### Matching a target ionisation energy across films that contain germanium

This search asks which of 9 films that contain germanium has an ionisation energy of 5.0 eV, within 0.1 eV. We calculate the ionisation energy with HSE03 in VASP, one candidate at a time. The calculations start from structures already relaxed with PBEsol. Earlier calculations give the band gap of each candidate, listed below.

```
candidate        crystal structure                    film  band gap (eV)
GeSnTe2(010)                    Cm                   6.4 Å          0.473
SiGe3(100)                   P-4m2         5.9 Å, H-capped          1.976
MgTi2GeO6(0001)                  –  9 Å, Ge at the surface          3.323
GeO2(100)                   rutile                  11.1 Å          3.659
Si3GeC2(110)                C222_1                  13.6 Å          0.934
Si3Ge2Sn(11-20)               P3m1         4.0 Å, H-capped          2.580
Si2Ge(11-20)                  P3m1         3.9 Å, H-capped          2.680
SiGeN2O(100)                  P2_1                  19.2 Å          4.190
GeSnTeSe(11-20)                R3m                   6.3 Å          0.551
```

The search draws on a trend from earlier results: films that contain germanium with a larger band gap mostly have a higher ionisation energy. We start with MgTi2GeO6(0001), whose ionisation energy comes out as 6.7 eV. That is too high, so the next candidate has a smaller band gap: SiGe3(100), at 1.976 eV. It gives 5.0 eV. The result falls within the tolerance of the target, so this crystal is the one sought, found after two runs.